**Finding a target minimum direct gap among crystals that contain calcium**

We search 9 crystals that contain calcium for a minimum direct gap of 13.072 eV, within 0.100 eV, running DD-r2SCANH in VASP 6.6.1 on a single candidate at each step. All calculations use structures relaxed beforehand with r2SCAN. For all candidates, the mean atomic mass is available beforehand, as listed below.

| candidate | structure | mean atomic mass (u) |
|---|---|---|
| Ca3V2O8 | C2/m | 26.9 |
| Ca6GeO8 | Fm-3m | 29.4 |
| Ca2ZrTiO6 | P4/mmm | 31.5 |
| CaMg2AsP | P3m1 | 38.9 |
| Ca2CdSe2F2 | P-4m2 | 55.5 |
| CaF2 | fluorite | 26.0 |
| CaO | rock salt | 28.0 |
| CaC2 | C2/m | 21.4 |
| Ca2HgC3N6 | C2/m | 33.4 |

The search draws on earlier results for crystals that contain calcium, which show that a higher mean atomic mass mostly comes with a smaller minimum direct gap.

First, we calculate Ca2CdSe2F2 and obtain 3.825 eV.

This is too low, so the next candidate has a lower mean atomic mass: CaF2, at 26.0 u. It gives 13.033 eV.

This crystal is the one the search looks for, so the search ends here.